Among 15 crystals that contain selenium, one with an elastic constant C11 of 65.76 GPa, within 2.00 GPa, is sought. Candidates are calculated one at a time with Stillinger-Weber in LAMMPS 22 Jul 2025. Earlier calculations give the following values of volume per atom for the candidates:

| candidate | structure | volume per atom (Å³) |
|---|---|---|
| Cd5HgTeSe5 | P3m1 | 28.74 |
| Hg2SeS | R3m | 26.57 |
| Zn2HgTe2Se | P3m1 | 27.89 |
| Zn4Hg4Te3SeS4 | P3m1 | 25.97 |
| Zn3Te2Se | I-4m2 | 26.50 |
| Zn5CdSeS5 | P3m1 | 21.11 |
| Hg5Se4S | I-4m2 | 27.51 |
| ZnCd7Se8 | P3m1 | 26.99 |
| Hg4Te3Se | R3m | 32.24 |
| ZnCd5Se4S2 | R3 | 25.83 |
| Cd5HgSeS5 | P31m | 25.34 |
| Cd2Hg3Te2Se3 | R3m | 30.24 |
| Hg4TeSeS2 | P3m1 | 27.73 |
| ZnHg6Te6Se | R3m | 31.90 |
| HgCdSe2 | P3m1 | 27.91 |

The choice is guided by earlier results for crystals that contain selenium: where the volume per atom is larger, the elastic constant C11 is mostly lower.

First candidate: HgCdSe2, giving 87.38 GPa. Too high, hence a larger volume per atom. ZnHg6Te6Se, at 31.90 Å³, gives 69.70 GPa. Too high. Next is Hg4Te3Se, whose volume per atom is larger at 32.24 Å³, giving 66.84 GPa. The result is within the tolerance, and this crystal is the one sought.